The task is to find, among 9 films with (110) faces, a crystal with an ionisation energy of 4.167 eV. The tolerance is 0.100 eV. The calculations use PBE in CP2K 2026.2, one candidate at a time. The geometries come from an earlier relaxation with PBEsol, a separate method.

We already have the band gap of each candidate from earlier calculations. The values are as follows.

```
candidate      crystal structure    film  band gap (eV)
Mg4ZnO5(110)                C2/m  11.3 Å           1.72
SiGeO4(110)               I4_1md   8.6 Å           3.00
HfTiO4(110)               I4_1md   7.1 Å           2.59
Zn2SiO4(110)               I-42d   9.9 Å           2.26
GaAlP2(110)                I-42d   7.7 Å           1.32
Pb5Te4Se(110)             I4/mmm   9.6 Å           0.57
ZrSiO4(110)                F-43m  11.7 Å           1.09
AlSb(110)            zinc blende   4.4 Å           1.39
NaCl(110)              rock salt  15.8 Å           4.35
```

Within films with (110) faces, crystals with a larger band gap mostly show a higher ionisation energy. This comes from earlier results. It guides which candidate we try.

The first candidate is SiGeO4(110). Its ionisation energy comes out at 8.417 eV.

The result is too high. The search moves to a smaller band gap. The next candidate is Pb5Te4Se(110), at 0.57 eV. It yields 4.186 eV.

This value is close enough to 4.167 eV. The search is complete after two runs.